### Determination of the pressure that yields a prescribed mean nearest-neighbour distance in ZrTiPd2Sn2 (P-4m2)

For ZrTiPd2Sn2 (P-4m2), the pressure giving a mean nearest-neighbour distance of 2.7053 Å within 0.0020 Å is searched for, using PBE as implemented in CP2K. The settings considered here are restricted to 0, 2, 4 and 6 GPa.

At 0 GPa, a value of 2.7357 Å is obtained. It is known that pressure usually brings the atoms closer together. With the current value too high, the calculation was therefore repeated at 2 GPa, which yielded 2.7207 Å. A straight line through the last two runs reaches the target at about 4.1 GPa. The nearest available setting, 4 GPa, gives 2.7066 Å. The result is therefore sufficiently close to the target of 2.7053 Å, and no further runs were needed.